Target: a lattice parameter c of 3.759 Å (tolerance 0.003 Å) for NaLaTi2O6 (Pmm2), adjusted through the pressure. Method: LDA, VASP 6.6.1. Within this data set, the setting takes the values 0, 2.5, 5, 7.5 and 10 GPa only.

A first run was made at 7.5 GPa. It gives 3.774 Å.

The value obtained so far is too high, and pressure usually shortens the lattice parameters. The search therefore moved to 10 GPa, where the result is 3.761 Å.

The deviation from the target of 3.759 Å is within the tolerance, and the search ends after two runs.